## A search among silver-doped crystals for a crystal with a given substitution energy

Among 11 silver-doped crystals, we seek one whose substitution energy equals 1.8 eV within 0.4 eV, evaluating the candidates one after another with PBEsol in the unnamed code.

For each candidate, the distance to the site's neighbours has already been calculated, and these values are collected in the following table.

| candidate | crystal structure | defect | mean distance to neighbours (Å) |
|---|---|---|---|
| Cs3RbF4 | Pm-3m | Ag-doped, cell of 32 atoms | 2.84 |
| ZnSe | wurtzite | Ag-doped, cell of 36 atoms | 2.55 |
| Sr2InPd2 | C2/c | Ag-doped, cell of 30 atoms | 2.79 |
| InN | wurtzite | Ag-doped, cell of 36 atoms | 2.20 |
| CuAu5Sn6 | C2/m | Ag-doped, cell of 36 atoms | 2.82 |
| TaC | rock salt | Ag-doped, cell of 54 atoms | 2.32 |
| CoPtO2 | R-3m | Ag-doped, cell of 28 atoms | 2.09 |
| Nb3Au2 | I4/mmm | Ag-doped, cell of 25 atoms | 3.01 |
| SrTiO3 | I4/mcm | Ag-doped, cell of 40 atoms | 2.03 |
| AlCuPt2 | P4/mmm | Ag-doped, cell of 32 atoms | 2.74 |
| Si3N4 | P6_3/m | Ag-doped, cell of 42 atoms | 2.02 |

The choice of candidates was guided by earlier results for silver-doped crystals, in which a larger distance to the site's neighbours mostly came with a lower substitution energy.

1. The search starts with Ag-doped AlCuPt2, for which the substitution energy is 0.8 eV.
2. To raise the result, we choose a crystal with a smaller distance to the site's neighbours, Ag-doped ZnSe at 2.55 Å, which gives 1.9 eV.

Since this result lies within the tolerance, the crystal is the one sought, and no further candidates were needed.